The band gap is to be calculated with optB86b-vdW in VASP 6.6.1, one crystal at a time, until one of 11 crystals that contain iodine is found with a value of 0.724 eV, within 0.090 eV. The geometries come from a prior relaxation with PBE+D3(BJ), a method other than the one used for the properties. For every candidate, the mean atomic mass is known in advance:

| candidate | structure | mean atomic mass (u) |
|---|---|---|
| BiI3 | P-31m | 147.42 |
| AlCuI4 | C2/m | 99.69 |
| NaGeI3 | P2_1/m | 95.26 |
| RbNaI2O8 | R3m | 40.85 |
| InAgI2Br2 | P2/m | 106.05 |
| NbI2O | C2 | 90.68 |
| ZrSnAs2I2 | P2/m | 102.26 |
| LiInI2Br2 | P2/m | 89.23 |
| Bi2Sb2P3I3 | Cm | 113.51 |
| LaIO | P4/nmm | 93.94 |
| W4As3Te2I3 | Pm | 133.00 |

The choice of candidates is guided by a trend seen in earlier results for crystals that contain iodine: where the mean atomic mass is higher, the band gap is mostly smaller.

NaGeI3 is calculated first, and its band gap is 1.787 eV. The value is too high, so the search turns to a higher mean atomic mass: Bi2Sb2P3I3, at 113.51 u, gives 0.000 eV. The straight line through the two latest results reaches the target at a mean atomic mass near 106.12 u, so InAgI2Br2, at 106.05 u the nearest remaining choice, is calculated next. It gives 0.737 eV. With this the search is complete. This crystal meets the target of 0.724 eV within the tolerance.